To find a crystal among 10 crystals of space group C2/m whose Fermi velocity is 1.42 ×10⁵ m/s, within 0.20 ×10⁵ m/s, we run PBE calculations in VASP 6.6.1 for one candidate at a time. The table below lists the mean nearest-neighbour distance of each candidate, taken from earlier calculations.

| candidate | mean nearest-neighbour distance (Å) |
|---|---|
| CoNi2Pd | 2.514 |
| Se | 2.678 |
| AuSbS2 | 2.630 |
| NiCu | 2.480 |
| FeCo3 | 2.478 |
| GaInSb2 | 2.949 |
| Mg2PdPt | 2.722 |
| Te | 3.097 |
| CoRh | 2.546 |
| LiNiO2 | 1.958 |

For crystals of space group C2/m, a larger mean nearest-neighbour distance mostly goes with a higher Fermi velocity, as earlier results show. We use this to choose among the candidates.

The first candidate is FeCo3, and its Fermi velocity comes out as 3.07 ×10⁵ m/s.

Being above the target, this points to a smaller mean nearest-neighbour distance, so we try LiNiO2 at 1.958 Å. It yields 1.40 ×10⁵ m/s.

This is the crystal we wanted, and the search ended after two runs.